Using MACE-MPA-0 in MACE, we calculate the formation energy of 9 crystals that contain gallium one by one until we find a formation energy of −0.41 eV/atom within 0.05 eV/atom. From earlier calculations we have the following values of volume per atom for the candidates.

```
candidate     structure  volume per atom (Å³)
Sc6AlGaN8          Pmm2                10.905
AlGaIn6Te8         Amm2                33.693
GaInN2           Pmc2_1                13.733
Al2Ga6As7P           Cm                23.222
AlGaIn2Sb3As       Amm2                31.438
Al3Ga4As7            Cm                23.531
GaCuSn2O6          Pmm2                12.377
Ga3InB            Pm-3m                18.079
Ga2CuAuO4         P-6m2                12.078
```

Earlier results for crystals that contain gallium show that those with a larger volume per atom mostly have a higher formation energy. We use this to decide which candidate to try next.

1. The first candidate is GaCuSn2O6, and its formation energy comes out as −1.32 eV/atom.
2. The result is below target, so Al2Ga6As7P, with a larger volume per atom of 23.222 Å³, is next. It gives −0.40 eV/atom.

We have found the crystal we were looking for, after two runs.